Screening crystals that contain magnesium for a desired volume per atom

Which of 13 crystals that contain magnesium has a volume per atom of 10.374 Å³, within a tolerance of 0.900 Å³? To answer this, the volume per atom of individual candidates is calculated in turn with LAK in VASP 6.6.1. The mean atomic mass of each candidate is already known and is listed in the following table.

```
candidate         mean atomic mass (u)
MgIn (P4/mmm)                       70
MgCr2S4 (spinel)                    37
KMgBi (P4/nmm)                      91
MgZn2SeS2 (P3m1)                    50
MgH2 (rutile)                        9
Mg4TeS3 (Cm)                        40
MgGeO3 (Cm)                         29
MgZn3Te4 (Pmm2)                     91
MgGeN2 (P3m1)                       31
LiMg (P-3m1)                        16
LiMg (P-6m2)                        16
MgZnSeS (P3m1)                      50
MgTe (wurtzite)                     76
```

In selecting candidates, use is made of the observation, based on earlier results for crystals that contain magnesium, that a higher mean atomic mass is mostly associated with a larger volume per atom. The calculation for MgTe, taken first, gives 34.669 Å³. This value is too high, so a crystal with a lower mean atomic mass is considered next: MgH2, whose mean atomic mass is 9 u. It gives 10.054 Å³. The result matches the target of 10.374 Å³ within the tolerance, so this crystal is identified as the one sought.